## Matching a desired transverse speed of sound within a set of crystals of space group P6/mmm that contain cobalt

Which of 14 crystals of space group P6/mmm that contain cobalt has a transverse speed of sound of 2.741 km/s, within 0.090 km/s? We answer this by calculating candidates one by one with PET-OMat-S in UPET.

The following table gives the mean nearest-neighbour distance of the candidates, as found in earlier calculations.

| candidate | mean nearest-neighbour distance (Å) |
|---|---|
| ThCo2 | 2.53 |
| CaZrCo10 | 2.48 |
| GdCo3Ni2 | 2.50 |
| LaYCo6Sn4 | 2.66 |
| TiCo6Si6 | 2.36 |
| LuCo3P2 | 2.37 |
| LuCo5 | 2.48 |
| VCo6Ge6 | 2.44 |
| CaMnCo10 | 2.47 |
| ZrCo3P2 | 2.36 |
| ZnCo | 2.47 |
| YCo6Ge6 | 2.46 |
| ZrCo6Si6 | 2.37 |
| ScCo3P2 | 2.35 |

Earlier results help here. Among crystals of space group P6/mmm that contain cobalt, those whose mean nearest-neighbour distance is larger mostly have a transverse speed of sound that is lower, and this guides the choice.

1. A first calculation for TiCo6Si6 yields a transverse speed of sound of 4.577 km/s.
2. The value lies above the target, so the next candidate should have a larger mean nearest-neighbour distance. We choose GdCo3Ni2 (2.50 Å) and obtain 2.538 km/s.
3. The value lies below the target, so the next candidate should have a smaller mean nearest-neighbour distance. We choose CaZrCo10 (2.48 Å) and obtain 2.083 km/s.
4. The result for CaZrCo10 moved away from the target, against the rule of thumb, so the mean nearest-neighbour distance is evidently not all that matters. Since the result is too low, we move to VCo6Ge6, whose mean nearest-neighbour distance of 2.44 Å is smaller. Its result is 3.361 km/s.
5. Joining the two most recent results by a straight line, the target should lie at a mean nearest-neighbour distance of roughly 2.46 Å. We therefore try YCo6Ge6 (2.46 Å) and obtain 3.217 km/s.
6. This is too high, so we turn to a crystal with a larger mean nearest-neighbour distance: CaMnCo10, with 2.47 Å. It gives 2.703 km/s.

It matches the target of 2.741 km/s, and the search stops with this crystal.